At which biaxial strain in the (100) plane does the volume per atom of Fe3CoNi8 (Pmmm) reach 10.928 Å³, within 0.009 Å³? To answer this, we ran EAM calculations in LAMMPS. Runs exist for -2.25, -1.5, -0.75 and 0 % and for no other settings.

At 0 %, the first result is 11.117 Å³. The value so far is too high. Since stretching a crystal usually gives it more volume, the next setting to try is -0.75 %, which gives 11.061 Å³. A straight line through the last two runs reaches the target at about -2.53 %. The nearest available setting is -2.25 %, which gives 10.930 Å³. That is within the tolerance, so the search stops here.

For reference, this is the full set of runs, in the order in which we made them.

| strain (%) | volume per atom (Å³) |
|---|---|
| 0 | 11.117 |
| -0.75 | 11.061 |
| -2.25 | 10.930 |